Which of 12 point defects in crystals that contain scandium has a substitution energy of -2.34 eV, to within 0.30 eV? To find out, the substitution energy is calculated for one candidate at a time with SevenNet-0 in SevenNet 0.13.0. For each candidate, the change in volume per atom has already been calculated. Those values are as follows.

```
candidate	crystal structure	defect	change in volume (%)
Sc3Al2N5	R-3m	Zn-doped, cell of 40 atoms	1.1
ScAlIn2O6	R3	Zn-doped, cell of 40 atoms	2.0
Sc2Al3GaN6	Amm2	O-doped, cell of 24 atoms	0.1
LuScSi2O7	C2	N-doped, cell of 33 atoms	0.2
ScIn3N4	P-43m	O-doped, cell of 32 atoms	-0.4
YScIn2N4	R3m	Ba-doped, cell of 32 atoms	2.3
ScTaCO	P-6m2	B-doped, cell of 32 atoms	1.1
Sc2GaIn2N5	Cm	S-doped, cell of 30 atoms	6.0
Sc2InN3	P-3m1	Si-doped, +3% biaxial strain in the (0001) plane, cell of 24 atoms	-2.3
Sc2AlInN4	I4/mmm	O-doped, cell of 32 atoms	0.0
Ba2ScTaO6	Amm2	P-doped, cell of 30 atoms	4.4
ScN	rock salt	Ga-doped, cell of 32 atoms	-1.0
```

For point defects in crystals that contain scandium, past results indicate that the change in volume per atom and the substitution energy tend to rise together. A larger change in volume per atom therefore points to a higher substitution energy, which informs the next choice.

For O-doped ScIn3N4, the first crystal calculated, the substitution energy is -3.00 eV.

Too low, so we turn to a larger change in volume per atom, choosing O-doped Sc2Al3GaN6 (0.1 %), which gives -2.33 eV.

This crystal is the one the search set out to find.